Question: which biaxial strain in the (001) plane gives Si2SnC3 (I-4m2) a mean nearest-neighbour distance of 1.936 Å, within 0.002 Å? It is answered by runs with PBEsol in Quantum ESPRESSO 7.5. Only the following settings are available: -2.4, -1.2, 0, +1.2 and +2.4 %.

Starting at 0 %, the result is 1.947 Å. The value so far is too high. Since stretching a crystal usually moves its atoms apart, the next setting is -1.2 %, which gives 1.937 Å. That result is close enough to the target of 1.936 Å, and the search stops after two runs.